### Setting the maximum zone-centre phonon frequency without LO shift of LiCl (rock salt) by variation of biaxial strain in the (110) plane

For LiCl (rock salt), the biaxial strain in the (110) plane was sought at which the maximum zone-centre phonon frequency without LO shift equalled 200.9 cm⁻¹ to within 1.0 cm⁻¹. The maximum zone-centre phonon frequency without LO shift was calculated with PBEsol using Quantum ESPRESSO. No settings other than 0, +1.5, +3 and +4.5 % could be used for the runs.

At 0 %, the initial calculation yielded 206.4 cm⁻¹. Because the opening run sat at an extreme of the range and its result exceeded the target, the search continued from the one side left open. Setting +3 % was tried next and yielded 194.1 cm⁻¹. A linear estimate from the last two runs placed the target near +1.3 %. The run was made at the closest available setting, +1.5 %, and gave 200.9 cm⁻¹. This value satisfied the tolerance set for the target, and the search finished after three runs in total.